Finding the biaxial strain in the (010) plane that gives RhRu11 (Amm2) a chosen volume per atom

This section determines the biaxial strain in the (010) plane that brings the volume per atom of RhRu11 (Amm2) to 13.139 Å³ within 0.040 Å³. The calculations use PBEsol in the unnamed plane-wave code. Our calculations admit no settings other than -2.4, -1.2, 0, +1.2 and +2.4 %.

At 0 %, the starting point, the calculation yields 13.331 Å³. So far the value is too high. Given that stretching a crystal usually gives it more volume, the search turns to −1.2 %, where the calculation yields 13.118 Å³. This meets the target 13.139 Å³ within the tolerance and ends the search after two runs. The runs, interpolated, give 13.139 Å³ exactly at about −1.08 %.